At which thickness of a film with (001) faces does the mean nearest-neighbour distance of Cu2S (P4_32_12) come to 2.2019 Å, to within 0.0030 Å? This is answered here by PBEsol calculations using Quantum ESPRESSO 7.5. Only the settings 5.2, 7.8, 10.4 and 13 Å can be used for runs.

The initial run is carried out at 10.4 Å and gives 2.2169 Å.

This is too high. Since one run does not show which direction to take, a second run is made at 7.8 Å, giving 2.2014 Å.

The target of 2.2019 Å is thus reached within the tolerance, and the search ends here.